Task: find the biaxial strain in the (100) plane at which Ru2Si (Pnma) has a volume per atom of 13.166 Å³, within 0.020 Å³. The runs use PBEsol in the unnamed plane-wave code. Runs are possible only at -1, 0, +1 and +2 %.

Start at -1 %. The result is 12.733 Å³. So far the value is too low. Since stretching a crystal usually gives it more volume, we move to 0 %. The result is 12.861 Å³. Draw a straight line through the last two results. It meets the target near +2.4 %. So the next run is at +2 %, which gives 13.152 Å³. The result is close enough to 13.166 Å³. The search ends after three runs.